Tuning the volume per atom of Rh (fcc) by biaxial strain in the (110) plane

The question is at which biaxial strain in the (110) plane the volume per atom of Rh (fcc) comes to 14.10 Å³ to within 0.03 Å³. It is answered by calculations with GFN1-xTB in tblite 0.8.0. The available settings are limited to -2, -1, 0, +1 and +2 %, and each run uses one of these.

At -2 % the first result is 14.00 Å³.

The current result is too low. It is known that stretching a crystal usually gives it more volume, so the search moves to 0 %, where the value is 14.25 Å³.

Drawing a straight line through the two latest results puts the target near -1.2 %, so the next run is at -1 %. It gives 14.11 Å³.

With this result inside the tolerance, the search is concluded.

The following table lists the runs in full, in the order in which they were done.

| strain (%) | volume per atom (Å³) |
|---|---|
| -2 | 14.00 |
| 0 | 14.25 |
| -1 | 14.11 |